Finding the pressure that gives ZrPdF6 (R-3) the lattice parameter a I want

The aim is to locate the pressure for which the lattice parameter a of ZrPdF6 (R-3) comes to 4.9223 Å within 0.0100 Å, using PBEsol in SIESTA 5.4.2. We can run the calculation at 0, 1.5, 3, 4.5 and 6 GPa and at no other setting.

The search begins at 0 GPa, which gives 5.3094 Å. At this point the result is too high. We know that pressure usually shortens the lattice parameters, so the search moves to 3 GPa, and that run gives 5.0147 Å. From a straight line through the last two runs, the target should be met at around 3.9 GPa. The closest setting is 4.5 GPa, and it gives 4.9530 Å. The direction was right, but the step was too small. Going further, to 6 GPa, yields 4.9177 Å. That falls within the tolerance, so no further runs are needed.